## Density of states near the Fermi level across crystals that contain rhenium: finding a suitable candidate

Target: a density of states near the Fermi level of 0.55 states/eV per atom, within 0.02 states/eV per atom. Candidates: 14 crystals that contain rhenium. Method: vdW-DF-cx in SIESTA, one crystal per run. Earlier calculations give the following values of mean nearest-neighbour distance for the candidates:

| candidate | mean nearest-neighbour distance (Å) |
|---|---|
| ReMoTe4 (P-6m2) | 2.73 |
| CoRe6Mo (P-6m2) | 2.69 |
| TaReWP3 (Cm) | 2.45 |
| ReMoS4 (R3m) | 2.41 |
| ReMo2 (Fmmm) | 2.70 |
| ReTe2 (P6_3/mmc) | 2.72 |
| ReMoS4 (Cm) | 2.40 |
| ReMoS4 (Pm) | 2.40 |
| PtReS4 (P2/m) | 2.39 |
| ReWTe4 (P-6m2) | 2.73 |
| PtReTe2Se2 (Pm) | 2.58 |
| ReMoSe4 (P-6m2) | 2.55 |
| ReWO6 (P4/mmm) | 1.88 |
| ReSeS (P-3m1) | 2.45 |

Among crystals that contain rhenium, a larger mean nearest-neighbour distance has mostly gone with a higher density of states near the Fermi level in earlier results, and this guides which candidate to try next.

We start with ReTe2. It gives 1.00 states/eV per atom.

Too high. We move to a crystal with a smaller mean nearest-neighbour distance, namely PtReS4 (2.39 Å), which gives 0.54 states/eV per atom.

This crystal falls within the tolerance of the target, so the search ends with it.